We want to know at what strain along [001] under uniaxial stress the uniaxial stress of IrO2 (rutile) comes to 7.6 GPa, give or take 2.0 GPa. To find out, we run PBEsol in the unnamed plane-wave code. Calculations are limited to this set: -3, -1.5, +1.5 and +3 %.

At −1.5 %, our first calculation gives −7.5 GPa. It helps to remember that more stretching needs more tensile stress. Our value is too low, so +3 % is the next setting on the right side, and it gives 15.9 GPa. Drawing a straight line through the last two results, the target lies near +1.4 %. The nearest available setting, +1.5 %, gives 7.9 GPa. That falls within the tolerance, so the search is finished.